**Tuning the pressure to reach a chosen volume per atom for ZnCdTe2 (P-4m2)**

We wanted to find the pressure at which the volume per atom of ZnCdTe2 (P-4m2) came to 29.523 Å³, within 0.100 Å³, and answered this with r2SCAN calculations in VASP 6.6.1. Runs could be carried out only at 0, 1.5, 3 and 4.5 GPa, so the search was restricted to these settings.

The search started with a run at 3 GPa, which gave 29.968 Å³. Given a value that was too high, and given that pressure lowers the volume per atom, the search moved to 4.5 GPa. The calculation returned 29.248 Å³. Between 3 GPa and 4.5 GPa there were no further settings to try. The target, 29.523 Å³, lay between their results, and both missed it by more than the tolerance. The closest result was 29.248 Å³, from 4.5 GPa. A linear interpolation reached the target at about 3.9 GPa.